### Share of S replaced by Bi as a control parameter for the lattice parameter a of SnPb3S4 (P4/mmm)

This section determines which share of S replaced by Bi brings the lattice parameter a of SnPb3S4 (P4/mmm) to 4.14 Å within 0.01 Å, using PBEsol in VASP. Calculations are available only at 0, 6.25, 12.5 and 25 %.

At 6.25 %, the starting point, the value is 4.16 Å. The value exceeds the target, but one run alone does not reveal the direction to go. A second run at 25 % gives 4.22 Å. This moved away from the target. The search therefore turns to the other side, at 0 %, which gives 4.14 Å. With this result inside the tolerance, the search is complete.